Which share of Ga replaced by Al brings the maximum zone-centre vibration frequency of GaAs (zinc blende) to 368.1 cm⁻¹, within 1.0 cm⁻¹, can be answered with PBEsol calculations in VASP 6.6.1, and that is what was done here. Only 0, 25, 50, 75 and 100 % are available as settings for the runs.

The first run, at 75 %, gives 371.3 cm⁻¹. That is too high, and since a single run does not show which way to go, a second run was made at 100 %, giving 382.4 cm⁻¹.

The change went the wrong way, so the next run is at 50 %, on the other side. That yields 367.6 cm⁻¹. That meets the target within the tolerance, so we can stop here.